Setting the maximum zone-centre phonon frequency without LO shift of GaSb (P4/mmm) by adjusting the pressure

The task is to find the pressure at which GaSb (P4/mmm) has a maximum zone-centre phonon frequency without LO shift of 126.30 cm⁻¹, to within 2.00 cm⁻¹. The maximum zone-centre phonon frequency without LO shift is calculated with PET-OMAD-S in UPET. Keep in mind that the crystal can be computed at 0, 1.5, 3 and 6 GPa only.

The first run, at 0 GPa, gives 112.50 cm⁻¹. Next comes 3 GPa, which gives 135.01 cm⁻¹. It is chosen because the first run, made at the extreme setting, gave a value that was too low, so only settings on the opposite side are left to try. The linear estimate from the last two runs is about 1.8 GPa. The closest setting we can use is 1.5 GPa, and there the result is 125.03 cm⁻¹. That result is close enough to 126.30 cm⁻¹, and the search stops after three runs.